The question addressed here is at which biaxial strain in the (001) plane the density of TiSi (Cmmm) equals 4.167 g/cm³ to within 0.010 g/cm³. Calculations with PBE in the unnamed plane-wave code are used to answer it. The available runs are restricted to the settings 0, +1.5, +3 and +4.5 %.

Starting at 0 %, the calculation returns 4.309 g/cm³. It is known that stretching a crystal usually lowers its density. With the present value too high, the appropriate next setting is +3 %, and it gives 4.161 g/cm³. With this result the target of 4.167 g/cm³ is met within the tolerance, and the search ends.